### Finding the thickness of a film with (11-20) faces at which MgZnSe2 (P3m1) reaches a given electron affinity

Calculations with PBEsol in GPAW are used to find a thickness of a film with (11-20) faces for MgZnSe2 (P3m1). At that setting, the electron affinity should equal 3.70 eV within 0.02 eV. The choice of setting is limited. A run can be made at 4.1, 6.1, 8.2 and 10.2 Å only.

The first run, at 6.1 Å, gives 3.48 eV. The result lies too low. A single run cannot tell us the direction. A second run at 4.1 Å gives 3.34 eV. The result moved further from the target. The next setting, 8.2 Å, lies on the other side. There the value is 3.66 eV. This moved toward the target but stopped short. A run further along, at 10.2 Å, gives 3.70 eV. The target of 3.70 eV is thus met. The search required four runs.